For GaTe (single layer), the question is which biaxial strain in its plane brings the film height to 4.935 Å, within 0.004 Å. Runs with PET-OMat-S+D3(BJ) in UPET 0.3.1 settle it. We are restricted to the settings 0, +0.8, +1.6 and +2.4 %, since these are the only ones for which calculations can be run.

Starting at 0 %, we find 4.987 Å. A value that is too high at the very edge of the range leaves only one side to search. Of the settings on that side, +1.6 % comes next. It gives 4.933 Å. That is within the tolerance, and the search stops here.